At which pressure does the volume per atom of Pt2Ge (P6_3/mmc) reach 14.479 Å³, within 0.050 Å³? Calculations with PBEsol in VASP answer this. Only the values 0, 5, 10 and 15 GPa can be sampled in the calculations.

The starting point is 15 GPa. It gives 14.251 Å³. The last value was too low. It is known that pressure lowers the volume per atom. This points to 10 GPa as the next setting. The run gave 14.514 Å³. This value is close enough to the target. The search is complete after two runs.